Calculations with PBEsol in FLEUR MaX-R8.1 were used to find at which pressure the Fermi velocity of Na3Hg (Fm-3m) came to 8.17 ×10⁵ m/s, within 0.02 ×10⁵ m/s. Calculations could be carried out only at 0, 1.5, 3, 4.5 and 6 GPa.

At 0 GPa, the starting point, the result was 8.03 ×10⁵ m/s. At the outermost setting, the first run had returned a value below the target. The search continued on the one remaining side with 1.5 GPa, which gave 8.16 ×10⁵ m/s. This lay within the tolerance, and no further settings were tried.